Of 12 crystals that contain manganese, I want the one whose net spin moment per atom is 1.053 μB, within 0.030 μB. Calculations with optB88-vdW in SIESTA are done for one candidate at a time. The structures used here come from earlier relaxations with PBEsol.

The density of states near the Fermi level of each candidate is known from earlier calculations and is listed below.

<table>
<tr><th>candidate</th><th>structure</th><th>DOS within 0.2 eV of the Fermi level (states/eV per atom)</th></tr>
<tr><td>Mn2Ni4HgSi</td><td>R-3m</td><td>0.620</td></tr>
<tr><td>Mn2Ni4AuSi</td><td>R-3m</td><td>0.692</td></tr>
<tr><td>MnGa2Ir</td><td>P4/mmm</td><td>0.389</td></tr>
<tr><td>MnFeCo3Pd3</td><td>P4mm</td><td>0.981</td></tr>
<tr><td>La2MnSiO6</td><td>P4/mmm</td><td>0.218</td></tr>
<tr><td>MnFePd3Pt3</td><td>Amm2</td><td>0.746</td></tr>
<tr><td>MnFeNi3Pd3</td><td>Amm2</td><td>0.672</td></tr>
<tr><td>MgMn2Ni4Si</td><td>R-3m</td><td>0.641</td></tr>
<tr><td>MnFe2Ni4Pt</td><td>Pmm2</td><td>0.963</td></tr>
<tr><td>MnFeCo3Ni3</td><td>P4mm</td><td>1.248</td></tr>
<tr><td>Mn2CdNi4Si</td><td>R-3m</td><td>0.625</td></tr>
<tr><td>Mn2CoIrGe2</td><td>P-6m2</td><td>0.706</td></tr>
</table>

Earlier results for crystals that contain manganese show that those with a higher density of states near the Fermi level mostly have a larger net spin moment per atom. This guides the choice of the next candidate.

The calculation for Mn2CdNi4Si, the first candidate, gives 0.970 μB. Below target. The next choice is Mn2Ni4AuSi, with a higher density of states near the Fermi level of 0.692 states/eV per atom, giving 0.984 μB. A straight line through the last two results puts the target at a density of states near the Fermi level of about 1.022 states/eV per atom. Of those left, MnFeCo3Pd3 comes nearest (0.981 states/eV per atom). It gives 1.493 μB. The last two results, on a straight line, call for a density of states near the Fermi level near 0.731 states/eV per atom. MnFePd3Pt3 comes closest with 0.746 states/eV per atom and gives 1.067 μB. With this, the crystal that meets the target of 1.053 μB is found, and the search ends.